At which biaxial strain in the (11-20) plane does the density of InAs (wurtzite) reach 5.563 g/cm³, within 0.005 g/cm³? Calculations with GFN1-xTB in tblite 0.8.0 answer this. The available settings are -1, -0.5, 0, +0.5 and +1 %. Runs at other settings are not possible.

The first run, at 0 %, gives 5.604 g/cm³. The value is too high, and stretching a crystal usually lowers its density. The next setting is therefore +1 %, with a result of 5.554 g/cm³. The target lies between the results at 0 % and +1 %, so the next run is at +0.5 %, between them. It gives 5.579 g/cm³. The search ends without a match: the results for +0.5 % and +1 %, adjacent settings, lie on either side of 5.563 g/cm³, yet both miss the tolerance. +1 % comes closest, giving 5.554 g/cm³. Interpolating linearly between them gives about +0.82 %.